We searched 12 crystals that contain magnesium for one with an elastic constant C11 of 99.1 GPa, within 7.0 GPa, calculating the elastic constant C11 of each candidate in turn with SevenNet-l3i5 in SevenNet 0.13.0. The formation energy of each candidate was already known from earlier calculations and is listed below.

```
candidate  structure  formation energy (eV/atom)
Mg2GaInO5   P6_3/mmc                       −2.16
MgPbTeSe         R3m                       −0.72
MgAl2O4       spinel                       −2.98
Mg6TeS5         P3m1                       −1.30
Mg3AlGaO6        R3m                       −2.46
MgHgS2           R3m                       −0.75
Mg2PI            R3m                       −0.71
Mg2GeSnS6         R3                       −0.67
MgTiInC        P-6m2                       −0.24
MgZnIn4O8      F-43m                       −1.70
SrMg2N2         P4mm                       −0.62
Mg3ZnO4         R-3m                       −2.35
```

For crystals that contain magnesium, earlier results had shown that the formation energy and the elastic constant C11 mostly moved in opposite directions, with a higher formation energy giving a lower elastic constant C11. We relied on this when choosing.

The search began with MgAl2O4. Its elastic constant C11 was calculated as 256.4 GPa. Because the last result was too high, Mg6TeS5, with a higher formation energy of −1.30 eV/atom, was calculated next and gave 77.2 GPa. A straight line through the last two results put the target at a formation energy of about −1.51 eV/atom. Of the candidates left, MgZnIn4O8 came nearest, at −1.70 eV/atom, and it gave 194.3 GPa. At this point the search was ended. The results gathered over three runs and the rule behind the search indicated a formation energy between −1.70 eV/atom and −1.30 eV/atom for the wanted crystal, but no candidate that had not yet been tried lay there. The closest value recorded was 77.2 GPa, found for Mg6TeS5.